**Dependence of the Poisson's ratio of BAs (zinc blende) on share of B replaced by Al**

At which share of B replaced by Al does BAs (zinc blende) attain a Poisson's ratio of 0.2522, to within 0.0050? This was determined from PET-OMat-S calculations performed with UPET. Calculations are available only at the following settings: 0, 25, 50, 75 and 100 %.

The search started at 25 % with a result of 0.2098. This lies below the target. A second run at 75 %, needed to determine the direction of change, yields 0.2346. Continuing in the same direction, the calculation at 100 % gives 0.2510. With the target of 0.2522 reproduced within the tolerance, the search is complete.

All of the calculations discussed in this section are listed below in the order of execution.

| share replaced (%) | Poisson's ratio |
|---|---|
| 25 | 0.2098 |
| 75 | 0.2346 |
| 100 | 0.2510 |